Searching over the biaxial strain in the (110) plane for a target volume per atom in ZnSe (zinc blende)

Here the aim is to adjust the biaxial strain in the (110) plane until the volume per atom of ZnSe (zinc blende) comes within 0.03 Å³ of 23.02 Å³. Each run is a calculation with PBE in CP2K. The calculations can be carried out only at the following settings: -2.25, -1.5, -0.75 and 0 %.

The first run, at -0.75 %, gives 23.47 Å³. The current value is too high. From physics we expect the following: stretching a crystal usually gives it more volume. Following this, we continue with -2.25 % and obtain 23.02 Å³. This lies within the tolerance, and we stop the search at this point.